I search 11 crystals that contain silicon for a maximum zone-centre phonon frequency without LO shift of 1212 cm⁻¹, allowing 30 cm⁻¹. One candidate at a time, I compute the maximum zone-centre phonon frequency without LO shift with SevenNet-l3i5 in SevenNet 0.13.0. Here is the mean nearest-neighbour distance of each candidate as known from earlier calculations.

```
candidate   structure  mean nearest-neighbour distance (Å)
SiCO4              C2                                 1.41
BaSiB12        P4/mmm                                 1.90
NbVSi3C5         P3m1                                 1.93
Th3Si2         P4/mbm                                 2.87
Si4PbC5           I-4                                 1.93
Hf3W3Si2C4       P3m1                                 2.30
NbMoSi3C5        P3m1                                 1.94
Ti3SiO4          Imm2                                 2.10
ZrSi3Ge2C2         Pm                                 2.02
CoPt2W2Si4       P3m1                                 2.43
PdPtSi          P-62m                                 2.46
```

Among crystals that contain silicon, a larger mean nearest-neighbour distance has mostly gone with a lower maximum zone-centre phonon frequency without LO shift in earlier results, and this guides my choice. The first candidate is Si4PbC5. Its maximum zone-centre phonon frequency without LO shift is 735 cm⁻¹. The result is below the target. Next I try SiCO4, whose mean nearest-neighbour distance is smaller (1.41 Å), and obtain 1756 cm⁻¹. To bring the value down I need a larger mean nearest-neighbour distance, so I calculate BaSiB12 (1.90 Å) and find 1193 cm⁻¹. This crystal is the answer, and I need no further candidates.